### Density of Ge4SnC3 (P3m1) as a function of biaxial strain in the (0001) plane

For Ge4SnC3 (P3m1), the density depends on the biaxial strain in the (0001) plane. Using PET-OMat-S in UPET 0.3.1, we search for the biaxial strain in the (0001) plane that gives 5.616 g/cm³, within 0.010 g/cm³. Consider only 0, +0.5, +1 and +1.5 %, since runs at any other setting are not possible here.

The first run, at 0 %, gives 5.738 g/cm³.

With the value too high, the next setting is chosen on the side indicated by the fact that stretching a crystal usually lowers its density. This is +0.5 %, and the result is 5.691 g/cm³.

A straight line through the last two runs reaches the target at about +1.30 %. The nearest available setting is +1.5 %, which gives 5.596 g/cm³.

Between +0.5 % and +1.5 % the value passes the target, so the next setting is +1 %. The result is 5.644 g/cm³.

The settings +1 % and +1.5 % are neighbours, and the target 5.616 g/cm³ lies between their results, but neither result is within the tolerance. The closer of the two is +1.5 %, with 5.596 g/cm³. Linear interpolation between the two results reaches the target at about +1.29 %.